This search goes through 9 films that contain tellurium to find one with an electron affinity of 3.409 eV within 0.020 eV. The calculations use revTPSS in VASP, one crystal at a time. These calculations start from structures that had previously been relaxed with r2SCAN. The table below gives the band gap of the candidates, as obtained in earlier calculations.

```
candidate          crystal structure    film  band gap (eV)
HgCdTe2(11-20)                   R3m   9.4 Å           1.10
Sn3TeSe2(11-20)                P-3m1   4.4 Å           1.16
SnPb2Te2Se(100)                 Imm2   8.9 Å           0.59
AgInTe2(110)                   I-42d   9.1 Å           1.22
Sn3Te2Se(11-20)                P-3m1   8.7 Å           0.70
MgHgTe2(11-20)                   R3m   4.6 Å           2.12
MgCd2Te2Se(11-20)               P3m1   8.9 Å           1.95
PbTe(010)                  NiAs type  11.6 Å           0.46
MgTe2(110)                      Pa-3   9.9 Å           1.22
```

The choice of candidates is guided by earlier results for films that contain tellurium, in which a larger band gap mostly came with a smaller electron affinity. Starting with HgCdTe2(11-20), we obtain an electron affinity of 4.054 eV. To bring the value down, we go to a larger band gap. The candidate MgHgTe2(11-20), at 2.12 eV, gives 3.410 eV. After two runs, MgHgTe2(11-20) gives 3.410 eV and satisfies the target of 3.409 eV.